Screening single layers for a target minimum direct gap

Target: a minimum direct gap of 1.8 eV, within 0.1 eV, among 12 single layers. Each candidate is calculated in turn with r2SCAN+D3(BJ) in VASP 6.6.1. Below are the candidates with their mean nearest-neighbour distance, obtained in earlier calculations.

| candidate | mean nearest-neighbour distance (Å) |
|---|---|
| As2Te3 | 2.6980 |
| As2Se3 | 2.4699 |
| GaInTeSe | 2.6336 |
| Pd3P2S8 | 2.0980 |
| PtSnSe2S2 | 2.4646 |
| AgBiCl2O | 2.4211 |
| GeP | 2.3339 |
| As2S3 | 2.2639 |
| Bi3SbTe6 | 3.0538 |
| Ga6TeSe5 | 2.4586 |
| PtSe2 | 2.5081 |
| TiPtTe2Se2 | 2.5684 |

Within single layers, the mean nearest-neighbour distance and the minimum direct gap have tended to move in opposite directions: those with a larger mean nearest-neighbour distance mostly have a smaller minimum direct gap. This informs the choice.

Starting with GeP gives a minimum direct gap of 2.2 eV. Too high. Moving to a larger mean nearest-neighbour distance, the next candidate is PtSe2 (2.5081 Å), which gives 1.8 eV. That matches the target of 1.8 eV, and the search ends after two runs.